## Screening crystals that contain mercury for a target band gap

This search covers 12 crystals that contain mercury. We seek a band gap of 0.95 eV within 0.07 eV. Each candidate is calculated in turn with HSE06 in VASP 6.6.1. The crystal structures were relaxed with PBE beforehand.

For each candidate, the known mean atomic mass is given below.

```
candidate,mean atomic mass (u)
ZnHgSiSe4 (I-4),87.1
CdHg2S3 (P3m1),101.6
Zn4Hg4TeSe3S4 (P3m1),97.3
ZnHgSnTe3 (P3m1),127.9
KHgBr3 (R3c),95.9
K2TiHgTe4 (I-42m),104.6
CsRbHgPdI6 (P4_2/mmc),128.7
CdHg2Se3 (P3m1),125.1
CdHg2Te2Se (I-4m2),141.3
Hg5TeS4 (I-4m2),125.9
Cu2HgSiS4 (I-4),60.5
CdHg2Te3 (P3m1),149.4
```

The choice follows a trend from earlier results for crystals that contain mercury: where the mean atomic mass is higher, the band gap is mostly smaller.

A first calculation, for KHgBr3, gives 1.07 eV.

This is too high, so a crystal with a higher mean atomic mass is next: Zn4Hg4TeSe3S4, with 97.3 u. It gives 1.02 eV.

This is the crystal sought. In total, two runs were made.